Among 9 crystals of space group Cc, we look for one with a band gap of 1.67 eV ± 0.10 eV. Candidates are calculated one by one with r2SCAN+rVV10 in VASP 6.6.1. The geometries come from a prior relaxation with r2SCAN.

Known values of mean atomic mass for all candidates:

```
candidate  mean atomic mass (u)
MgZn3O4                   35.56
PNO                       20.33
Ca2MgSe3                  56.90
Nb2AsP                    72.93
ZnInSiN3                  41.72
AsNO                      34.98
AlGaS3                    38.58
Mg2SiGeO6                 24.53
AlGaInAs3                 72.72
```

In earlier results on crystals of space group Cc, the band gap was mostly smaller for those with a higher mean atomic mass. This trend guides the choice.

The search starts with Ca2MgSe3, which yields 3.40 eV.

To bring the value down, the next choice has a higher mean atomic mass: Nb2AsP, with 72.93 u, giving 0.00 eV.

Since the value falls short of the target, we pick AlGaInAs3, with a lower mean atomic mass of 72.72 u. Its result is 1.10 eV.

The search ends without a match. Based on the results so far and the rule guiding the search, the wanted crystal should have a mean atomic mass between 56.90 u and 72.72 u, but none of the untried candidates falls in that range. The closest result was that of AlGaInAs3, at 1.10 eV.